We look for a crystal among 12 crystals that contain aluminium with a band gap of 1.358 eV, to within 0.070 eV. Each candidate is calculated separately, using G0W0@PBE in VASP 6.6.1. The crystal structures were relaxed beforehand with r2SCAN, a different method from the one used for these values. Each candidate's mean atomic mass is known in advance. The values are:

```
candidate    structure  mean atomic mass (u)
Al5InN6           P3m1                 27.81
Sc2AlGaAs4        Amm2                 60.79
ScAl2InN4         P4mm                 33.72
AlIn2P3           P3m1                 58.26
AlIn2As2P         Imm2                 72.91
InAlN2           P-4m2                 42.45
Al2Ga2SbAs3       Cmm2                 67.49
Al2InAsP2           Cm                 50.94
YAlN2             P3m1                 35.98
NbAl3           I4/mmm                 43.46
Al2GaB3N6         P3m1                 20.01
InAlN2           P-6m2                 42.45
```

The search is guided by a trend seen in earlier results for crystals that contain aluminium. Those with a higher mean atomic mass mostly have a smaller band gap. Our first calculation, for Al2InAsP2, gives a band gap of 2.129 eV. The target lies below this result, so the search continues with Sc2AlGaAs4, which has a higher mean atomic mass of 60.79 u. It yields 1.364 eV. That settles it after two runs: this crystal is the one we were looking for.